### Biaxial strain in the (001) plane as a control parameter for the in-plane stress of TiSO5 (Pnma)

The aim was to identify the biaxial strain in the (001) plane at which TiSO5 (Pnma) has an in-plane stress of −1.53 GPa, within 0.30 GPa. To this end, PBEsol calculations were carried out with VASP 6.6.1. Runs can be performed only at the settings -1.6, -0.8, +0.8 and +1.6 %, and no intermediate values are accessible.

The first calculation, performed at +1.6 %, yielded 2.84 GPa.

The value obtained so far was too high. Since more stretching needs more tensile stress, the search moved to −0.8 %, which gave −1.49 GPa. This result agrees with the target within the tolerance, so that no further runs were required.